HfTiN2Cl2 (P2_1/m): setting the formation energy by share of Cl replaced by Br

Goal: find the share of Cl replaced by Br at which HfTiN2Cl2 (P2_1/m) has a formation energy of -1.6990 eV/atom within 0.0050 eV/atom, using PBE+D3(BJ) calculations in VASP. At settings other than 0, 25, 50, 75 and 100 %, no runs can be done.

Starting at 100 % yields -1.6680 eV/atom. Starting from an extreme setting gave a value that was too high. That leaves settings on one side only, and 75 % comes next, with a result of -1.6982 eV/atom. This falls within the tolerance, so the search for -1.6990 eV/atom ends with two runs.